**Search over pressure for a target mean nearest-neighbour distance of Ge2Pb3Se5 (R-3m)**

Target: a mean nearest-neighbour distance of 2.936 Å for Ge2Pb3Se5 (R-3m), within 0.002 Å. Parameter: pressure. Method: PBE in CP2K. Calculations are available only at the following settings: 0, 0.5, 1, 1.5 and 2 GPa.

At 0 GPa, the calculated value is 2.963 Å. The current result is too high. Since pressure usually brings the atoms closer together, the next run uses 1 GPa, on the side this indicates. It gives 2.944 Å.

A linear estimate from the last two points puts the target near 1.42 GPa. The run at 1.5 GPa, the closest available setting, gives 2.935 Å. The result is within the tolerance, so no further runs are needed. Total: three runs.